At which biaxial strain in the (001) plane does Sc2PbS4 (Pnma) reach a volume per atom of 21.547 Å³, within 0.040 Å³? PBEsol calculations in VASP 6.6.1 answer this. Runs can be made at -1.2, 0, +1.2 and +2.4 % only.

The run at 0 % comes out at 20.961 Å³. So far the value is too low, and stretching a crystal usually gives it more volume. This points to +2.4 %, giving 21.545 Å³. This lies within the tolerance. Done after two runs.